At which strain along [11-20] under uniaxial stress does the band gap of MoSeS (R3m) reach 1.09 eV, within 0.01 eV? This is answered with GFN1-xTB calculations in tblite. The available settings are -2, -1, +1 and +2 %. Runs at other values are not possible.

A first calculation at −2 % gives 1.13 eV. Next run: −1 %, which gives 1.09 eV. It was chosen because the first run used a setting at one end of the range and gave too high a value, so all remaining candidates lie on one side. Since this lies within the tolerance, the setting is accepted and the search ends.